I want to find the strain along [110] under uniaxial stress at which TaRu3 (Cu3Au type) has a volume per atom of 14.47 Å³, within 0.01 Å³. For this I use vdW-DF-C09 in SIESTA 5.4.2. The runs I have available cover 0, +0.5, +1 and +1.5 % and nothing in between.

At 0 % I obtain 14.41 Å³. The value so far is too low. Since stretching a crystal usually gives it more volume, I move to +0.5 %, which gives 14.44 Å³. The linear estimate from the last two runs is about +1.00 %. The nearest setting I can use is +1 %, and there I obtain 14.47 Å³. That meets the target 14.47 Å³ within the tolerance, and I stop.